Searching crystals of four elements for a chosen band gap

The task is to find a crystal with a band gap of 0.43 eV, within 0.10 eV. There are 9 crystals of four elements to choose from. We calculate them one by one with LDA in CP2K. We did not relax the structures again. They had been relaxed with PBEsol before.

Each candidate's mean atomic mass is known in advance. It is listed below.

| candidate | structure | mean atomic mass (u) |
|---|---|---|
| MgZnSiO4 | Imma | 25.97 |
| Al2GaB2N5 | Cm | 21.53 |
| MgZn5Te3S3 | P3m1 | 69.18 |
| Al4InBN6 | P3m1 | 26.47 |
| Al8Sb3AsP4 | R3m | 48.75 |
| Mn2CdSnO6 | P-3m1 | 43.70 |
| AlB3As2P2 | Cm | 33.90 |
| ScInB2O6 | R32 | 27.74 |
| Ga4InBN6 | P3m1 | 40.71 |

For crystals of four elements, earlier results link mean atomic mass and band gap. Where the mean atomic mass is higher, the band gap is mostly smaller. This helps us pick candidates.

We begin with ScInB2O6 and obtain 3.55 eV.

This is too high. So we pick a crystal with a higher mean atomic mass: MgZn5Te3S3, with 69.18 u. It gives 0.32 eV.

This lies below the target. So we move to a lower mean atomic mass. Al8Sb3AsP4 has 48.75 u and gives 0.50 eV.

It is within the tolerance, so the search ends with this crystal.